Screening crystals of three elements by minimum direct gap

Question: which of 14 crystals of three elements has a minimum direct gap of 4.4 eV, within 0.2 eV? The minimum direct gap is calculated one candidate at a time with r2SCAN+rVV10 in the unnamed code.

The candidates and their mean nearest-neighbour distances, as found in earlier calculations, are as follows.

| candidate | mean nearest-neighbour distance (Å) |
|---|---|
| SnPbO3 (cubic perovskite) | 2.200 |
| GeSb2Se4 (R3m) | 2.766 |
| La3LuO6 (Cm) | 2.302 |
| RuAsS (P2_1/c) | 2.328 |
| Ca4Bi2O (I4/mmm) | 2.697 |
| In3BN4 (P3m1) | 1.929 |
| Sc2GeSe4 (R3m) | 2.623 |
| TiAsCl (P3m1) | 2.504 |
| PtSnS4 (C2/m) | 2.424 |
| GeSn3O8 (C2/m) | 1.956 |
| NbGaO4 (C2/m) | 1.881 |
| ScTaO4 (Pnc2) | 1.946 |
| ZrTi3O8 (Cmmm) | 1.964 |
| Pb4Se3S (Pmmm) | 3.027 |

Earlier results for crystals of three elements show that those with a larger mean nearest-neighbour distance mostly have a smaller minimum direct gap. This guides the choice of the next candidate.

Starting with SnPbO3: 3.5 eV. Too low, so a crystal with a smaller mean nearest-neighbour distance is next: ZrTi3O8 (mean nearest-neighbour distance 1.964 Å). It gives 2.5 eV. The result for ZrTi3O8 moved away from the target, against the rule of thumb. Mean nearest-neighbour distance is not all that counts. The search continues. To bring the value up, NbGaO4 is chosen for its smaller mean nearest-neighbour distance (1.881 Å). Result: 4.3 eV. This crystal is the one that was looked for, and the search ends.